For NaScO2 (R-3m), the biaxial strain in the (0001) plane was sought at which the maximum zone-centre phonon frequency without LO shift equals 513.1 cm⁻¹ to within 2.0 cm⁻¹, using VASP with PBEsol. Calculations are available only at -1.5, 0, +1.5 and +3 %.

Starting at -1.5 % gave 541.9 cm⁻¹.

The first run was made at the extreme end of the available settings, and its result was too high. Only settings on one side therefore remain, and 0 % was taken next. It gave 527.7 cm⁻¹.

Joining the last two results by a straight line puts the target at roughly +1.5 %. At +1.5 %, the nearest available setting, the result was 513.7 cm⁻¹.

This lies within the tolerance, and the search was completed.